## Tuning ZrNbF6 (Fm-3m) to a chosen in-plane stress by varying the biaxial strain in the (001) plane

This search asks which biaxial strain in the (001) plane gives ZrNbF6 (Fm-3m) an in-plane stress of 3.668 GPa, within 0.800 GPa. The calculations are done with PBE in SIESTA. Runs can be done at -3, -1.5, +1.5 and +3 %, but not at any setting in between or beyond.

The search begins at +3 %, with a result of 6.693 GPa.

The current result is too high. Given that more stretching needs more tensile stress, the setting +1.5 % is the sensible next step, and it yields 3.611 GPa.

That meets the target of 3.668 GPa. The search is complete after two runs.

For exactly 3.668 GPa, interpolation between the runs gives a setting of about +1.53 %.